# Finding the biaxial strain in the (0001) plane that gives W3MoSeS7 (P3m1) a chosen minimum direct gap

For W3MoSeS7 (P3m1), the minimum direct gap should reach 1.177 eV, within 0.020 eV. The task is to find the biaxial strain in the (0001) plane at which this happens. Each run is a PBE+D3(BJ) calculation in the unnamed code. The calculations can only be done at -1, 0, +1 and +2 %.

The first run, at 0 %, gives 1.038 eV. So far the value is too low. A single run cannot show the direction. The next run is at −1 %. It gives 1.172 eV. This is within the tolerance. The search is complete.